Among 10 crystals that contain tin, which has a Debye temperature of 599.1 K, within 20.0 K? We calculate the Debye temperature for one candidate after another with PET-MAD-S 1.6+D3(BJ) in UPET 0.3.1.

From earlier calculations, the candidates have the following volume per atom:

| candidate | volume per atom (Å³) |
|---|---|
| Zr3HfSn4S16 (P2/m) | 23.23 |
| CsSnI3 (cubic perovskite) | 47.00 |
| Sn3N4 (Fd-3m) | 13.06 |
| MgSn2Br6 (P-31m) | 31.02 |
| MgSnO3 (R-3) | 11.18 |
| SnC (zinc blende) | 15.94 |
| CsSnBr3 (cubic perovskite) | 38.78 |
| GeSnTe4 (I-4) | 34.98 |
| CsRbSnCl6 (F-43m) | 29.30 |
| Zn4Ge2SnPbAs8 (C2) | 23.80 |

Earlier results for crystals that contain tin show that those with a larger volume per atom mostly have a lower Debye temperature. This guides the choice of the next candidate.

1. For Sn3N4, the first candidate, the calculation gives 523.9 K.
2. This is too low, so a crystal with a smaller volume per atom is tried next: MgSnO3, whose volume per atom is 11.18 Å³. It gives 586.5 K.

The result meets the target of 599.1 K, so this is the crystal that was looked for.